Search among crystals of space group P2_1/m that contain selenium for a given band gap

The question is which of 8 crystals of space group P2_1/m that contain selenium reaches a band gap of 0.602 eV, within 0.040 eV. Each candidate is calculated in turn, with r2SCAN in VASP. Before these calculations, the structures had been relaxed with rev-vdW-DF2.

The mean atomic mass is already known for each candidate:

| candidate | mean atomic mass (u) |
|---|---|
| HfPtSe4 | 115 |
| ZrPtSe4 | 100 |
| NbPtSe4 | 101 |
| Ge2SeS | 64 |
| GeSnSeS | 76 |
| ReWSe4 | 114 |
| PbSeO3 | 67 |
| PtSnSe4 | 105 |

For crystals of space group P2_1/m that contain selenium, earlier results link mean atomic mass and band gap. A higher mean atomic mass mostly comes with a smaller band gap. The choice below follows this. PtSnSe4 is calculated first. The band gap is 0.397 eV. The result is too low. Next is a crystal with a lower mean atomic mass: NbPtSe4, with 101 u. It gives 0.000 eV. This step went away from the target, although the rule of thumb said otherwise. So the mean atomic mass does not explain everything. NbPtSe4 is set aside, and the search continues. Since the value was below the target, ZrPtSe4 was tried next, with a lower mean atomic mass of 100 u. The result was 0.600 eV. The run for ZrPtSe4 gives 0.600 eV. The target is met. Total: three runs.